### Which of the crystals of space group P-43m has the target static permittivity?

The aim is to find, among 16 crystals of space group P-43m, one whose static permittivity is 8.2 to within 0.4. Each candidate is calculated in turn with PBEsol, using Quantum ESPRESSO.

For each candidate, the band gap from earlier calculations is as follows.

\begin{tabular}{lr}
\hline
candidate & band gap (eV) \\
\hline
TiSi3C4 & 1.817 \\
Na3LiBr4 & 4.207 \\
NbAg3Se4 & 1.388 \\
Mg3HgSe4 & 1.308 \\
AlGa3P4 & 1.474 \\
Na3CaYSe4 & 2.470 \\
Na3LiI4 & 3.791 \\
GaB3N4 & 3.602 \\
ScAl3N4 & 3.177 \\
Zn4Se3S & 1.408 \\
Be4TeSe3 & 1.862 \\
Na3LiCl4 & 4.935 \\
SiSn3C4 & 1.648 \\
NbCu3S4 & 1.648 \\
Zn4SeS3 & 1.789 \\
AlB3N4 & 3.437 \\
\hline
\end{tabular}

In earlier results for crystals of space group P-43m, the ones whose band gap is larger mostly have a static permittivity that is lower, so the band gap is a useful guide here.

We start with Zn4Se3S, which gives a static permittivity of 10.0.

Being too high, this points towards a larger band gap. The candidate Be4TeSe3, with a band gap of 1.862 eV, gives 8.1.

This is the crystal we were looking for, so the search stops here.